From a set of 11 phosphorus-doped crystals that contain sulfur, a crystal with a change in volume per atom of -0.8 % is sought, with a tolerance of 0.1 %. The change in volume per atom is computed for one candidate at a time using rev-vdW-DF2 in Quantum ESPRESSO 7.5.

Values of the distance to the site's neighbours from earlier calculations are available for each candidate and are shown in the table below.

| candidate | crystal structure | defect | mean distance to neighbours (Å) |
|---|---|---|---|
| Nb2CS2 | R-3m | P-doped, cell of 35 atoms | 2.5442 |
| GeSb2Te3S | R3m | P-doped, cell of 28 atoms | 2.8430 |
| TaMo3S8 | P-6m2 | P-doped, cell of 36 atoms | 2.4270 |
| WMoTe3S | P3m1 | P-doped, cell of 24 atoms | 2.4474 |
| WMoTe2SeS | P3m1 | P-doped, cell of 24 atoms | 2.4112 |
| TiMoTe2S2 | P3m1 | P-doped, cell of 24 atoms | 2.4311 |
| Mo2Te3S | P3m1 | P-doped, cell of 24 atoms | 2.4453 |
| Pt3Se5S | Cm | P-doped, cell of 27 atoms | 2.4219 |
| WMoS4 | Pmma | P-doped, cell of 24 atoms | 2.4242 |
| WS2 | P6_3/mmc | P-doped, cell of 24 atoms | 2.4255 |
| TaWS4 | P-6m2 | P-doped, cell of 24 atoms | 2.4613 |

For phosphorus-doped crystals that contain sulfur, previous results indicate that the change in volume per atom is mostly larger where the distance to the site's neighbours is larger. The next candidate is chosen on this basis.

The first candidate is P-doped TaMo3S8, whose change in volume per atom comes out as -0.4 %.

This is too high, so a crystal with a smaller distance to the site's neighbours is chosen next: P-doped Pt3Se5S, with a distance to the site's neighbours of 2.4219 Å. It gives -1.7 %.

This is too low, so a crystal with a larger distance to the site's neighbours is chosen next: P-doped WS2, with a distance to the site's neighbours of 2.4255 Å. It gives -0.8 %.

This crystal is therefore the one sought, and the search ends after three runs.